Which of 11 films that contain tantalum has a density of states near the Fermi level of 0.673 states/eV per atom, within 0.010 states/eV per atom? To find out, the density of states near the Fermi level is calculated with PBE in GPAW 26.7.0, one candidate at a time.

Earlier calculations supply one number per candidate, the mean nearest-neighbour distance:

| candidate | crystal structure | film | mean nearest-neighbour distance (Å) |
|---|---|---|---|
| Ta2W(001) | – | 10 Å, W at the surface | 2.75 |
| TiTaGe2(010) | Amm2 | 9.1 Å | 2.66 |
| TiTaNbGe6(001) | – | 14 Å, Ti at the surface | 2.63 |
| TaW2Mo2(100) | – | 13 Å, Ta at the surface | 2.70 |
| TiTa4WC6(010) | C2/m | 4.7 Å | 2.16 |
| TaWSi4(0001) | – | 9 Å, W at the surface | 2.55 |
| Ta2Ga3(100) | – | 10 Å, Ga at the surface | 2.72 |
| TiTaO4(100) | I-4m2 | 3.9 Å | 1.91 |
| TaAl(11-20) | WC type | 5.9 Å | 2.75 |
| TaSi2(0001) | – | 9 Å, Ta at the surface | 2.60 |
| TaN(10-10) | NiAs type | 7.6 Å | 2.18 |

A pattern from earlier results for films that contain tantalum helps here: those whose mean nearest-neighbour distance is larger mostly have a density of states near the Fermi level that is higher.

First up is TiTaO4(100), which gives 0.470 states/eV per atom.

Since the result is too low, the search turns to TiTa4WC6(010), whose mean nearest-neighbour distance is larger at 2.16 Å. Its result is 0.668 states/eV per atom.

That matches the target of 0.673 states/eV per atom within the tolerance, so the search ends with this crystal.